We search 14 films that contain oxygen for one with an electron affinity of 3.973 eV, within 0.200 eV, computing candidates one by one with r2SCAN in VASP. Prior to these calculations, each structure was relaxed using PBEsol.

The table below lists the band gap for each candidate, as known from earlier calculations.

| candidate | crystal structure | film | band gap (eV) |
|---|---|---|---|
| La2MgHfSeO5(11-20) | – | 11 Å, Se at the surface | 3.11 |
| MgHfTiO5(100) | C2/m | 10.0 Å | 2.97 |
| SnO2(100) | P4_2/mnm | 11.9 Å | 1.97 |
| NaHO(010) | P2_1/m | 8.4 Å | 3.31 |
| Sc2BiBrO4(101) | P4/mmm | 7.2 Å | 3.24 |
| Sr2ZnWO6(010) | P2_1/c | 5.6 Å | 3.47 |
| Li2CdSiO4(100) | C2/m | 19.2 Å | 2.29 |
| Y2ScAlO6(11-20) | P-6m2 | 3.5 Å | 4.12 |
| Cu2O(111) | Pn-3m | 9.8 Å | 0.74 |
| Bi2Se2O(100) | P4/nmm | 8.1 Å | 1.01 |
| GeO2(001) | I4_1/amd | 13.7 Å | 0.39 |
| HfO2(001) | – | 10 Å, O at the surface | 4.12 |
| Ta2O5(010) | – | 13 Å, O at the surface | 1.33 |
| AlHO2(010) | Pnma | 5.7 Å | 5.15 |

Earlier results for films that contain oxygen show that those with a larger band gap mostly have a smaller electron affinity. This guides the choice of candidates.

1. Starting from Sc2BiBrO4(101), the calculated electron affinity is 2.343 eV.
2. Since the result falls short, the next pick has a smaller band gap: SnO2(100) at 1.97 eV, yielding 6.496 eV.
3. The linear estimate from the last two results is a band gap of about 2.74 eV. MgHfTiO5(100), with 2.97 eV, is nearest among those left and gives 4.659 eV.
4. The value lies above the target. Next is La2MgHfSeO5(11-20), whose band gap of 3.11 eV is larger, and it gives 4.024 eV.

The search is therefore over: this crystal meets 3.973 eV.